### Search for a target mean nearest-neighbour distance among crystals that contain titanium

Which of 12 crystals that contain titanium comes to a mean nearest-neighbour distance of 2.15 Å, within 0.03 Å, was determined through successive RPBE calculations in VASP, one candidate per run. Each candidate's mean atomic mass, which is known in advance, appears in the following table.

```
candidate,mean atomic mass (u)
ZrHfTiN3 (P3m1),59.9
HfTiGe2O8 (Immm),41.6
TiWSi4 (F222),57.3
TiTaAl4Ni2 (Pmm2),56.8
SrTi2PbO6 (Fm-3m),48.7
Ti2Al5W (P4/mmm),51.8
TiN (rock salt),30.9
HfTiC2 (P4/mmm),62.6
TiNbAl4Ni2 (Pmm2),45.8
ZrTi3Si4 (Pm),43.4
ZrHfTiGeO8 (I-4),43.2
Hf3Ti3Al2Pt (Amm2),103.1
```

In earlier results for crystals that contain titanium, the mean atomic mass and the mean nearest-neighbour distance mostly rise together, and this relation guided which candidate came next.

The first candidate is Hf3Ti3Al2Pt, whose mean nearest-neighbour distance comes out as 2.77 Å. Too high a value calls for a lower mean atomic mass, so HfTiC2, with 62.6 u, follows and gives 2.26 Å. A linear estimate from the two latest results places the target near a mean atomic mass of 53.9 u. The nearest remaining crystal is Ti2Al5W (51.8 u), which yields 2.78 Å. With Ti2Al5W, the result moved away from the target despite the rule of thumb, a sign that the mean atomic mass does not account for everything. Since the value exceeds the target, the next candidate is TiN, whose mean atomic mass is lower at 30.9 u. Its result is 2.14 Å. This crystal is therefore the one that was sought, and the search ended there.